From a pool of 11 crystals of space group R-3m that contain carbon, one candidate at a time is calculated with r2SCAN in the unnamed plane-wave code, with the goal of finding a density of 7.8 g/cm³ to within 0.3 g/cm³.

For each candidate, the mean atomic mass is available in advance and is shown below.

| candidate | mean atomic mass (u) |
|---|---|
| Ti5Al2C3 | 32.93 |
| ZrTa3C4 | 85.26 |
| Ta3Al4C6 | 55.60 |
| TaVC2 | 63.98 |
| HfNbC2 | 73.85 |
| Sc2C | 33.97 |
| Ge2C3 | 36.26 |
| TaSiC2 | 58.26 |
| TiNbC2 | 41.20 |
| Ta4VC5 | 83.48 |
| Nb2AlC | 56.20 |

Previous results for crystals of space group R-3m that contain carbon reveal a positive correlation: those with a higher mean atomic mass mostly exhibit a higher density. This informs the order of evaluation.

1. Ge2C3 is calculated first and gives 5.6 g/cm³.
2. As this falls short of the target, a crystal with a higher mean atomic mass is chosen next: Ta3Al4C6, with 55.60 u, which gives 8.3 g/cm³.
3. With the value too high, a lower mean atomic mass is sought, and TiNbC2 (41.20 u) is selected. It returns 6.4 g/cm³.

On the basis of the results obtained and the rule guiding the search, the sought crystal is expected to have a mean atomic mass between 41.20 u and 55.60 u. None of the remaining untested candidates falls within this interval, and the search therefore ends without a match after three runs. The closest result was obtained for Ta3Al4C6, at 8.3 g/cm³.